This page records a search among 12 crystals of space group P4/mmm for a mean nearest-neighbour distance of 2.21 Å, within 0.03 Å. Each candidate is calculated in turn with PBE in VASP 6.6.1.

Already available for all candidates is the mean atomic mass, as listed below.

```
candidate   mean atomic mass (u)
SrFeC2N                     36.3
LiZr2PO6                    31.6
LuYN2                       73.0
NaHg4As3                   131.3
Ba2TaAlSe6                  95.6
TiNbB2                      40.6
BaCaMg2O4                   36.3
Sr2FeNiO6                   38.6
La2NiSiO6                   46.1
HfV3N4                      48.4
Mn6AlGe                     53.7
BaZrAl2O6                   37.9
```

The candidates were chosen with the help of a trend seen in earlier results for crystals of space group P4/mmm: where the mean atomic mass is higher, the mean nearest-neighbour distance is mostly larger as well. The first candidate is TiNbB2, for which 2.28 Å is obtained. The value lies above the target, and a candidate with a lower mean atomic mass is taken: LiZr2PO6 (31.6 u), which gives 2.20 Å. With this, the sought crystal is found, and no further candidates were calculated.